Calculations with PBEsol, performed in GPAW, are used to locate the pressure at which NbRu3 (Cu3Au type) has a minimum optical phonon frequency of 149.2 cm⁻¹, within 0.7 cm⁻¹. Within this study, a crystal can be computed at 0, 2.5, 5, 7.5 and 10 GPa only.

A first calculation at 0 GPa yields 142.5 cm⁻¹. With the extreme setting of the first run giving too low a result, every remaining candidate lay on a single side of it. Of these, 5 GPa was tried next, and the calculation returned 149.7 cm⁻¹. The value is acceptably close to 149.2 cm⁻¹, and no further runs are required. For exactly 149.2 cm⁻¹, interpolation between the runs gives a setting of about 4.65 GPa.